My aim was to find the strain along [0001] under uniaxial stress for which the band gap of BN (P6_3/mmc) comes to 4.682 eV with an accuracy of 0.009 eV. I did this with HSE06@PBE in GPAW. All structures were taken from an earlier relaxation with rev-vdW-DF2. Only -1.5, -0.75, 0, +0.75 and +1.5 % could be used as settings in my runs.

I started at 0 % and got 4.772 eV. The value was above the target, but with only one run I did not know in which direction to change the setting. I therefore tried +0.75 % next and got 4.822 eV.

From a linear estimate based on the last two runs, the target should be at about -1.35 %. I ran the closest available setting, -1.5 %, and got 4.680 eV. The result is within the tolerance, which ended the search after three runs.